The aim is to find the pressure at which TiSiC2 (P6_3mc) reaches a mean nearest-neighbour distance of 1.898 Å, to within 0.002 Å. We use PBE calculations, run in Quantum ESPRESSO 7.5. The workflow supports runs at 0, 4, 8 and 12 GPa and at no other settings.

We start at 0 GPa, which gives 1.924 Å. So far the result is too high. We know that pressure usually brings the atoms closer together, and that points the search toward 8 GPa. The run with 8 GPa gave 1.899 Å. With that, the result is within the tolerance and the search is done.